The aim is to identify which of 15 crystals that contain hafnium has a phonon-limited resistivity at 300 K of 13.49 μΩ cm, to within 0.90 μΩ cm. The phonon-limited resistivity at 300 K is calculated with r2SCAN in the unnamed plane-wave code, one candidate at a time.

The Fermi velocity of each candidate is known from earlier calculations and is listed in the following table.

| candidate | mean Fermi velocity (×10⁵ m/s) |
|---|---|
| YHfN2 (R-3m) | 9.099 |
| ZrHfCN (P4/mmm) | 9.035 |
| HfAlC2 (P-6m2) | 4.127 |
| ZrHfCN (P3m1) | 5.603 |
| Zr3Hf (Cu3Au type) | 4.497 |
| Hf2GaC (R-3m) | 6.695 |
| HfNbN (P3m1) | 4.053 |
| HfTiN2 (P-6m2) | 4.985 |
| HfH2 (I4/mmm) | 5.142 |
| LaHfN2 (R-3m) | 7.166 |
| HfB (rock salt) | 7.325 |
| Hf2InC (R-3m) | 6.791 |
| HfTiN2 (R-3m) | 6.460 |
| HfNbGe2 (P4/mmm) | 4.488 |
| ZrHfC2 (P-6m2) | 6.272 |

As earlier results for crystals that contain hafnium show, those with a higher Fermi velocity mostly have a lower phonon-limited resistivity at 300 K, and this relationship informs the order in which candidates are examined.

1. Starting with HfNbGe2, the calculated phonon-limited resistivity at 300 K is 58.00 μΩ cm.
2. This value is too high, so a crystal with a higher Fermi velocity is considered next: YHfN2, whose Fermi velocity is 9.099 ×10⁵ m/s. It gives 12.26 μΩ cm.
3. The straight line defined by the last two results reaches the target at a Fermi velocity of approximately 8.975 ×10⁵ m/s. The next calculation is therefore made for ZrHfCN (P4/mmm), whose Fermi velocity of 9.035 ×10⁵ m/s is closest, and gives 13.65 μΩ cm.

This crystal is therefore the one that was sought, and the search ends after three runs.